# Looking among crystals of space group Pmm2 for a set shear modulus

Of 8 crystals of space group Pmm2, one is sought whose shear modulus is 42.3 GPa, within 1.0 GPa. Runs use PET-MAD-S 1.6+D3(BJ) in UPET, one candidate after another. From earlier calculations, the candidates have the following values of mean nearest-neighbour distance.

```
candidate   mean nearest-neighbour distance (Å)
Cd4Te2SeS                                 2.649
B4P3N                                     1.777
Cd2Hg2SeS3                                2.557
AlGaIn2Sb4                                2.701
W3MoTe4Se4                                2.584
Al4As3P                                   2.409
AlGaIn2As4                                2.502
AlGaIn2P4                                 2.412
```

In earlier results for crystals of space group Pmm2, the shear modulus was mostly lower where the mean nearest-neighbour distance was larger. This rule, limited to crystals of space group Pmm2, informs the selection.

First candidate: AlGaIn2P4. It gives 38.2 GPa.

Too low. The next candidate should have a smaller mean nearest-neighbour distance, so Al4As3P (2.409 Å) is tried. It gives 42.0 GPa.

That result meets the target of 42.3 GPa, and the search stops after two runs.